The search covers 10 crystals of space group P4/mmm, with a target maximum zone-centre phonon frequency without LO shift of 950 cm⁻¹ and a tolerance of 20 cm⁻¹. Calculations are made with r2SCAN in the unnamed plane-wave code, one candidate at a time.

The table below lists the mean nearest-neighbour distance of every candidate, as obtained in earlier calculations.

| candidate | mean nearest-neighbour distance (Å) |
|---|---|
| CsCa2Nb3O10 | 2.066 |
| La2CdCu | 3.217 |
| TiTaAl6 | 2.704 |
| ZnCdPt2 | 2.696 |
| Ti2TaRu3 | 2.672 |
| AgRu3 | 2.653 |
| HfTa3C4 | 2.236 |
| Al4Ni3Rh | 2.489 |
| TaW2Mo | 2.764 |
| KLaZr2O6 | 2.225 |

In choosing among the candidates, use is made of the observation that, for crystals of space group P4/mmm, a larger mean nearest-neighbour distance mostly goes with a lower maximum zone-centre phonon frequency without LO shift. For AgRu3, the first candidate, the maximum zone-centre phonon frequency without LO shift comes out as 202 cm⁻¹. The result is too low. KLaZr2O6, whose mean nearest-neighbour distance is smaller at 2.225 Å, follows and gives 760 cm⁻¹. From a straight line through the two latest results, a mean nearest-neighbour distance of about 2.079 Å is expected. Of the remaining crystals, CsCa2Nb3O10 (2.066 Å) is nearest, giving 937 cm⁻¹. This matches 950 cm⁻¹ within the tolerance, so the search is concluded with this crystal.